Using PET-MAD-S 1.6 in UPET, the maximum zone-centre phonon frequency without LO shift is calculated for one candidate after another, in order to find which of 12 crystals of space group Amm2 reaches 422.84 cm⁻¹ within 50.00 cm⁻¹.

The mean atomic mass is known for every candidate and is given in the following table.

```
candidate   mean atomic mass (u)
Y4Al4SiGe3                  59.1
ZnHg3Se4                   122.9
YCdSn2                     109.7
Al4As3P                     45.5
MgZnH3F                     18.6
Ca2AgPb                     98.8
MgHgH3F                     41.2
Y2Mg3Zn5                    57.8
RbNa2S3                     37.9
Ta3VS10                     65.3
MgCdH3F                     26.5
CaLaAuSi3                   76.7
```

Among crystals of space group Amm2, the maximum zone-centre phonon frequency without LO shift has in earlier results mostly fallen as the mean atomic mass rises, and the search is guided accordingly.

1. The first candidate is MgCdH3F, whose maximum zone-centre phonon frequency without LO shift comes out as 1439.68 cm⁻¹.
2. The value is too high. Taking Ca2AgPb next, whose mean atomic mass is 98.8 u and thus higher, gives 178.51 cm⁻¹.
3. A straight line through the last two results puts the target at a mean atomic mass of about 84.8 u. Of the crystals left, CaLaAuSi3 comes nearest, with 76.7 u. It gives 433.27 cm⁻¹.

The search is thus complete: this crystal meets the requirement within the tolerance.